Our goal is a crystal with a lattice parameter b of 2.78 Å, allowing 0.01 Å either way. There are 8 crystals of space group Pm that contain platinum to choose from, and each calculation, done with PBEsol in Quantum ESPRESSO, covers one of them.

The candidates and their known mean atomic mass are as follows.

| candidate | mean atomic mass (u) |
|---|---|
| NiPt3Si4 | 94.53 |
| Pt4SiGe3 | 128.29 |
| Pd3PtSi3Ge | 83.90 |
| MnFe5Co2NiPt | 70.58 |
| AuPt | 196.03 |
| NiPd2PtSiGe3 | 89.07 |
| Ni3Pt3SiGe2 | 103.85 |
| NiPd2PtSi2Ge2 | 83.51 |

Among crystals of space group Pm that contain platinum, a higher mean atomic mass has mostly gone with a larger lattice parameter b in earlier results, which tells us where to look.

We start with Pd3PtSi3Ge, which gives 3.52 Å. Since the result exceeds the target, the next candidate has a lower mean atomic mass. This is MnFe5Co2NiPt (70.58 u), which gives 2.78 Å. The result is close enough, so the search can stop here with this crystal.